Problem: from 10 crystals of space group P-6m2 that contain oxygen, find a crystal with a minimum direct gap of 2.5 eV (tolerance 0.1 eV). The minimum direct gap is computed with r2SCAN in the unnamed plane-wave code for one candidate at a time. The table below gives the mean nearest-neighbour distance of every candidate, taken from earlier calculations.

| candidate | mean nearest-neighbour distance (Å) |
|---|---|
| RbSrCO3F | 1.847 |
| KCaCO3F | 1.767 |
| Al2CO | 1.990 |
| Lu2GaInO6 | 2.050 |
| ScAlBi2O6 | 2.046 |
| ScAlGa2O6 | 1.949 |
| ZnCdO2 | 2.128 |
| TiSiO4 | 1.660 |
| LuGaIn2O6 | 2.065 |
| Al2GaInO6 | 1.970 |

For crystals of space group P-6m2 that contain oxygen, earlier results suggest that a larger mean nearest-neighbour distance usually comes with a smaller minimum direct gap, so the choice follows that trend.

The search begins with TiSiO4, and the result is 4.4 eV. The last value is too high. Choosing a larger mean nearest-neighbour distance leads to RbSrCO3F, with a mean nearest-neighbour distance of 1.847 Å, which gives 4.8 eV. Against the rule of thumb, RbSrCO3F lies further from the target than the previous candidate. Factors other than the mean nearest-neighbour distance also play a part. The search continues. A candidate with a larger mean nearest-neighbour distance should bring the value down. The next one is LuGaIn2O6, whose mean nearest-neighbour distance is 2.065 Å, and it gives 2.1 eV. Joining the last two results by a straight line gives a mean nearest-neighbour distance of about 2.033 Å for the target. Among those left, ScAlBi2O6 is closest, at 2.046 Å, and it gives 2.0 eV. With ScAlBi2O6, the value went in the wrong direction. The mean nearest-neighbour distance evidently does not decide the result on its own, and the search goes on. Since the value falls short of the target, we turn to a crystal with a smaller mean nearest-neighbour distance, Al2CO (1.990 Å). Its result is 2.5 eV. Since this value is within the tolerance of the target, the crystal is the one sought, found after five runs.